A target refractive index among crystals of four elements

We search 8 crystals of four elements for a refractive index of 2.271, within 0.003. Candidates are calculated one by one with AK13 in VASP. All crystal structures had been relaxed with PBEsol before these calculations. Earlier calculations give the minimum direct gap of each candidate:

| candidate | structure | minimum direct gap (eV) |
|---|---|---|
| ScAl2InN4 | P3m1 | 2.37 |
| Al2GaInN4 | P3m1 | 1.89 |
| YAl2InN4 | P3m1 | 2.26 |
| Ba2TiPbO6 | Fm-3m | 1.89 |
| Ba2TiSnO6 | Fm-3m | 3.35 |
| Ba2ZrTiO6 | Fm-3m | 2.90 |
| Al2InBN4 | P3m1 | 1.65 |
| Ba2HfTiO6 | Fm-3m | 2.99 |

For crystals of four elements, earlier results show that a larger minimum direct gap mostly goes with a lower refractive index. This guides the choice. The first candidate is Ba2TiPbO6. Its refractive index comes out as 2.361. We need to come down, so we choose Ba2HfTiO6, whose minimum direct gap is larger, at 2.99 eV. This gives 2.230. The result falls short of the target, so a smaller minimum direct gap is needed. ScAl2InN4 has 2.37 eV and gives 2.273. So this crystal is the one. The search took three runs.